Task: find the biaxial strain in the (100) plane at which the minimum direct gap of TaO2F (P4_2/mmc) reaches 4.894 eV, within 0.008 eV. Calculations with GLLB-SC in GPAW. Before the runs, all structures had been relaxed with PBEsol. Runs are available only at -2.4, -1.6, -0.8 and 0 %.

Run 1, at 0 %: 4.827 eV.

Result of the first run is below the target. That run already sat at the limit of the range, so the search can only move one way. -1.6 % gives 4.910 eV.

The results at -1.6 % and 0 % enclose the target, so -0.8 % is next. Result: 4.870 eV.

Between -1.6 % and -0.8 %, which are neighbours among the available settings, the result passes 4.894 eV, but neither run is within tolerance. Best available: -1.6 %, 4.910 eV. Estimated crossing by linear interpolation: about -1.28 %.